This section looks for the pressure that gives ZrGeO4 (P-4m2) a minimum direct gap of 1.24 eV, within 0.01 eV. All runs use PBE in GPAW. Before these calculations, all structures were relaxed with PBEsol. Calculations are available only at 0, 3, 6 and 12 GPa.

At 3 GPa, the first run gives 1.18 eV. This value is too low. One run does not show which way to go. A second run is therefore made at 6 GPa. It gives 1.24 eV. This value is close enough to the target. The search is complete.